This memo sets out a search among 9 crystals of space group Immm for a maximum zone-centre phonon frequency without LO shift of 357 cm⁻¹ within 20 cm⁻¹, calculating one candidate at a time with PBEsol in GPAW 26.7.0.

Earlier calculations give the following values of bulk modulus for the candidates.

| candidate | bulk modulus (GPa) |
|---|---|
| K3Na2Cl5 | 21 |
| K5Br2Cl3 | 18 |
| Al2Cd | 70 |
| Mg4CdO5 | 155 |
| YSc2N3 | 193 |
| Hf2GeSnO8 | 218 |
| Sc2AlN3 | 221 |
| Sc2InN3 | 202 |
| Cs2PtS2 | 37 |

The selection draws on earlier results for crystals of space group Immm, in which a higher bulk modulus has mostly been accompanied by a higher maximum zone-centre phonon frequency without LO shift. The first candidate is Hf2GeSnO8, with a maximum zone-centre phonon frequency without LO shift of 787 cm⁻¹. The value exceeds the target. We therefore moved to Cs2PtS2, whose bulk modulus is lower at 37 GPa, and obtained 345 cm⁻¹. That identifies the crystal sought. The search is complete after two runs.